# The biaxial strain in its plane at which GaIn3Se3S (single layer) reaches the film height I was after

For GaIn3Se3S (single layer), I searched for the biaxial strain in its plane that sets its film height to 5.396 Å, within 0.009 Å, using PBE in GPAW. The settings available to me were limited to -2.4, -1.2, 0, +1.2 and +2.4 %.

At 0 %, the result is 5.302 Å. Too low, but a single run does not show which way the value moves. A second run at +2.4 % gives 5.212 Å. Drawing a straight line through the last two results, I expect the target near -2.5 %. I ran the closest available setting, -2.4 %, and got 5.391 Å. That is close enough to the target of 5.396 Å, so the search ends after three runs.

The following table collects each of the runs mentioned so far, from first to last.

<table>
<tr><th>strain (%)</th><th>height (Å)</th></tr>
<tr><td>0</td><td>5.302</td></tr>
<tr><td>2.4</td><td>5.212</td></tr>
<tr><td>-2.4</td><td>5.391</td></tr>
</table>